This section determines the shear strain between [001] and [110] at which the band gap of SrTiO3 (cubic perovskite) reaches 1.77 eV, within 0.01 eV. The question is answered by calculations with LDA in Quantum ESPRESSO. For this purpose, computations are limited to the values 0, +1.5, +3 and +4.5 %.

A first calculation is carried out at 0 % and returns 1.85 eV.

Because the initial run employed an extreme setting and its result exceeded the target, the search can continue in one direction only. The setting +3 % is taken next and yields 1.77 eV.

At +3 %, the calculation gives 1.77 eV, which meets the target. This completes the search after two runs.